Target: a volume per atom of 14.838 Å³ for TaWSi2Ge2 (C2/m), within 0.030 Å³. To get there, the biaxial strain in the (010) plane is changed and each run is calculated in Quantum ESPRESSO with PBEsol. We can set up runs at 0, +1, +2 and +3 % and at no other setting.

Beginning with 0 %, the value comes out at 14.594 Å³. So far the value is too low. Known from physics: stretching a crystal usually gives it more volume. Next run uses +2 % and gives 14.932 Å³. Straight-line estimate: +1.4 %. The run at +1 %, nearest to it, yields 14.767 Å³. Between +1 % and +2 % the result passes 14.838 Å³, yet both miss the tolerance. There is no setting in between. Best available: +1 %, giving 14.767 Å³. By a straight line between the two, the target would be reached at roughly +1.4 %.